For MoBr3 (P6_3/mcm), we want a volume per atom of 28.00 Å³ (within 0.05 Å³) and ask which strain along [1-100] under uniaxial stress gives it. Calculations with r2SCAN+rVV10 in VASP 6.6.1 were used to find out. The runs were limited to -4.5, -3, -1.5 and 0 %, so no other settings were available to us.

The run at −3 % comes out at 27.84 Å³.

Our current value is too low. From physics we expect that stretching a crystal usually gives it more volume. Following that, we chose −1.5 %, and it gave 28.10 Å³. Neither −3 % nor −1.5 % gets within the tolerance of the target, even though 28.00 Å³ lies between their results and no setting lies between them. The best we have is −1.5 % at 28.10 Å³. Interpolating linearly gives an estimate of about −2.1 %.